This search examines 10 crystals that contain magnesium for a minimum direct gap of 0.456 eV, with a tolerance of 0.100 eV. Each candidate is calculated individually with r2SCAN, using VASP. All structures were first relaxed using PBEsol, and the present calculations were performed on these relaxed structures. The mean atomic mass of each candidate is already known and is listed below.

\begin{tabular}{lrr}
\hline
candidate & structure & mean atomic mass (u) \\
\hline
Mg4ZnCdO6 & P-3m1 & 30.92 \\
Mg5Cd3S8 & P222 & 44.70 \\
MgCu2SnS4 & I-4 & 49.79 \\
MgZnPI & P3m1 & 61.89 \\
MgZnHg3Te5 & Cm & 132.95 \\
Mg2VBO6 & R3 & 20.64 \\
Mg2SiSnO6 & Cc & 29.14 \\
MgAgF3 & cubic perovskite & 37.83 \\
MgZn2CdTe4 & Cm & 97.23 \\
CaMgZn4As4 & P2/m & 62.56 \\
\hline
\end{tabular}

Among crystals that contain magnesium, a higher mean atomic mass has in earlier results mostly gone with a smaller minimum direct gap, and the selection is guided accordingly. For CaMgZn4As4, the first candidate, the minimum direct gap comes out as 0.641 eV. Since the result is too high, the search moves to a higher mean atomic mass. The candidate MgZn2CdTe4, whose mean atomic mass is 97.23 u, gives 1.793 eV. For MgZn2CdTe4 the result departs from the target rather than approaching it. The mean atomic mass therefore cannot be the sole guide, and further candidates are examined. As the result exceeds the target, the next candidate should have a higher mean atomic mass. MgZnHg3Te5, at 132.95 u, is chosen and yields 0.523 eV. The search among the crystals is therefore complete, with this crystal meeting the target of 0.456 eV.